The aim is to find the thickness of a film with (110) faces at which BeTe (zinc blende) attains an electron affinity of 4.385 eV, to within 0.030 eV. Calculations with PBEsol in Quantum ESPRESSO 7.5 provide the answer. Runs are available at 5.9, 9.9, 13.9 and 17.8 Å and at no other settings.

At 13.9 Å, the first calculation yields 3.845 eV.

This is too low, and a single run does not show which way to go, so a second run follows at 5.9 Å. It gives 4.397 eV.

This meets the target of 4.385 eV within the tolerance, so no further runs are needed.